At which strain along [010] under uniaxial stress does the volume per atom of Mo4TeSe4S3 (Pm) come to 18.31 Å³, within 0.01 Å³? We answer this with PET-OMAD-S+D3(BJ) calculations in UPET 0.3.1. Runs are available at -1, -0.5, 0, +0.5 and +1 % and at no other setting.

A first calculation at -1 % gives 18.13 Å³. The value so far is too low. Since stretching a crystal usually gives it more volume, the search moves to 0 %, which gives 18.23 Å³.

Drawing a straight line through the last two results places the target near +0.80 %. We take +1 %, the nearest setting we can use, and obtain 18.31 Å³. This is within the tolerance, so the search ends.